One candidate at a time, PET-OMAD-S calculations in UPET give the Young's modulus of 10 crystals that contain tellurium, until one reaches 53.8 GPa within 2.0 GPa. The table below collects the volume per atom of all candidates, as obtained in earlier calculations.

| candidate | structure | volume per atom (Å³) |
|---|---|---|
| Cd2Hg2Te3Se | R3m | 32.953 |
| Zn2Pb2TeSe3 | Pm | 27.966 |
| Zn2Be2Te3S | Cm | 22.635 |
| Pt4TeS3 | I-42m | 20.257 |
| TlSbTe2 | R-3m | 32.214 |
| ZnBeCdTe3 | P3m1 | 27.986 |
| Zn4Te3Se | Amm2 | 26.575 |
| Zn6Te2SeS3 | P31m | 22.531 |
| NaLiHgTe2 | P-4m2 | 30.175 |
| Pb6Te3Se2S | C2/m | 30.373 |

The choice of candidate follows a trend from earlier results for crystals that contain tellurium: where the volume per atom is larger, the Young's modulus is mostly lower. Calculation of Cd2Hg2Te3Se comes first and gives 34.2 GPa. The result is too low, so the next candidate has a smaller volume per atom: ZnBeCdTe3, with 27.986 Å³. It gives 53.3 GPa. This crystal is the one that was looked for, and the search ends after two runs.